Goal: find the thickness of a film with (110) faces that gives CdO (zinc blende) a mean nearest-neighbour distance of 2.1646 Å, to within 0.0010 Å. Each run is a MACE-MPA-0 calculation in MACE. We can only run the calculations at 5.4, 7.2, 9 and 10.7 Å.

At 5.4 Å, the first run gives 2.1555 Å.

The first run used an end setting and gave a value that was too low. Only settings on one side remain. The next is 7.2 Å, which gives 2.1652 Å.

The result meets the tolerance. We stop here.